Crystals of three elements: search for a set longitudinal speed of sound

The target was a longitudinal speed of sound of 6.3 km/s, within 0.2 km/s, among 9 crystals of three elements. Each candidate was calculated separately with PBEsol in the unnamed plane-wave code.

Before the search, the volume per atom of each candidate was known from earlier calculations. The values were these.

```
candidate          volume per atom (Å³)
CsAg2I3 (Cmcm)                    38.52
HfW2C3 (P-3m1)                    10.79
Ti2VPt (Heusler)                  14.64
VSnO4 (Cmmm)                      10.93
Nb4WMo5 (P4/mmm)                  16.15
Y2Sc2O (P4/mmm)                   20.83
AlNiRh (P3m1)                     12.64
Hg4Te3S (P-43m)                   32.06
NbAl5Ni4 (P4/mmm)                 12.62
```

Among crystals of three elements, a larger volume per atom had mostly gone with a lower longitudinal speed of sound in earlier results, and the candidates were chosen accordingly. Ti2VPt was calculated first and gave 5.4 km/s. Since the value was below the target, the search moved to a smaller volume per atom with HfW2C3, at 10.79 Å³, which gave 6.3 km/s. The search ended with HfW2C3, whose result of 6.3 km/s met the target. In total, two runs were made.